Target: a mean nearest-neighbour distance of 1.942 Å ± 0.004 Å for LiInO (C2/m), by adjusting the pressure. Calculations: PET-OMat-S, UPET. Settings available for runs: 0, 2, 4 and 8 GPa. Intermediate values are not covered.

The first run, at 0 GPa, gives 2.026 Å. The current result is too high, and pressure usually brings the atoms closer together. The search therefore moves to 2 GPa and obtains 2.001 Å. From a linear estimate the target lies at about 6.7 GPa. Running at the nearest setting, 8 GPa, yields 1.944 Å. This matches the target of 1.942 Å within tolerance. The search stops after three runs.

The runs discussed on this page are summarised in the table below, in the order they were made.

```
pressure (GPa)	mean nearest-neighbour distance (Å)
0	2.026
2	2.001
8	1.944
```